Setting the volume per atom of Zn2TeS (P-4m2) by means of the biaxial strain in the (001) plane

To find the biaxial strain in the (001) plane that gives Zn2TeS (P-4m2) a volume per atom of 23.80 Å³ within 0.03 Å³, I ran a series of PBEsol calculations with VASP. Only a fixed set of settings could be run, namely 0, +1.2, +2.4 and +3.6 %.

I began at +3.6 %, which gave 23.99 Å³. The last result was too high, and because stretching a crystal usually gives it more volume, the following run used +1.2 %. It returned 23.59 Å³. The last two runs, joined by a straight line, point to about +2.5 %. I therefore calculated at +2.4 % and obtained 23.80 Å³. This falls within the tolerance, and the search was complete.

The complete sequence of runs is given below.

| strain (%) | volume per atom (Å³) |
|---|---|
| 3.6 | 23.99 |
| 1.2 | 23.59 |
| 2.4 | 23.80 |